The study searches 13 crystals that contain potassium for one with an elastic constant C11 of 337.3 GPa, within 8.0 GPa. We compute the elastic constant C11 for one candidate after another, using PET-OMat-S in UPET. Earlier calculations give the mean nearest-neighbour distance of each candidate, as the table lists.

```
candidate         structure  mean nearest-neighbour distance (Å)
KSnAsCl2              P-6m2                                2.801
CsK3Cl4                R-3m                                3.250
KBiO3      cubic perovskite                                2.323
K2TiMoO6             P4/mmm                                2.095
KIn2AsC                P4mm                                2.551
K3Co2Cl7             I4/mmm                                2.645
KCuWN2                P-4m2                                2.216
KCdF3      cubic perovskite                                2.420
KNa2Sb              Heusler                                3.382
KSbSO2                 P4mm                                2.243
K3NaCuCl6              R-3m                                2.693
K4SeS                  R-3m                                3.259
KGdRu2S6             P4/mmm                                2.490
```

Earlier results for crystals that contain potassium show that those with a larger mean nearest-neighbour distance mostly have a lower elastic constant C11. This guides the choice of candidates.

For CsK3Cl4, the first candidate, we obtain an elastic constant C11 of 24.3 GPa.

The result falls short of the target. We therefore pick K2TiMoO6, whose mean nearest-neighbour distance is smaller at 2.095 Å, and obtain 340.8 GPa.

The search therefore ends with this crystal after two runs.